## Finding the biaxial strain in the (001) plane at which TaW3N4 (Amm2) reaches a target mean nearest-neighbour distance

For TaW3N4 (Amm2), which biaxial strain in the (001) plane brings the mean nearest-neighbour distance to 2.1790 Å? We accept a result within 0.0010 Å. Calculations are done with r2SCAN, using VASP. Runs are possible only at -1, 0, +1 and +2 %.

Starting at 0 % gives 2.1882 Å. The current result is too high. We know that stretching a crystal usually moves its atoms apart. So we move to -1 %. The result there is 2.1796 Å. This is within the tolerance. The search ends after two runs.